Searching among crystals that contain antimony for a wanted minimum direct gap

Our question: among 12 crystals that contain antimony, which one has a minimum direct gap of 3.29 eV, to within 0.08 eV? Each candidate is calculated separately with HSE06 in VASP 6.6.1. The structures used here were relaxed beforehand with PBEsol, another method. Here is the mean atomic mass of each candidate, known before the search begins.

| candidate | mean atomic mass (u) |
|---|---|
| Li3Sb (Fm-3m) | 36 |
| Na6BiSb (P-6m2) | 59 |
| Al2SbP (P-4m2) | 52 |
| NbPb2SbO6 (Pmm2) | 73 |
| AlGaSbAs (Pmm2) | 73 |
| Ga4InSb3As2 (I-4m2) | 91 |
| CaAgSb (Pnma) | 90 |
| PbSb2O6 (R3) | 61 |
| Al3InSb4 (Amm2) | 85 |
| Al4Bi2SbP (Pmm2) | 85 |
| InCdSbS (R3m) | 95 |
| Ga4SbAsP2 (Pmm2) | 67 |

Earlier results tell us something helpful about crystals that contain antimony: those with a higher mean atomic mass mostly have a smaller minimum direct gap. We let this guide the search.

To begin, we take InCdSbS, which gives 0.27 eV. Too low. The next candidate should have a lower mean atomic mass, so we take Li3Sb, at 36 u, and get 3.25 eV. This lies within the tolerance, so the search ends with this crystal.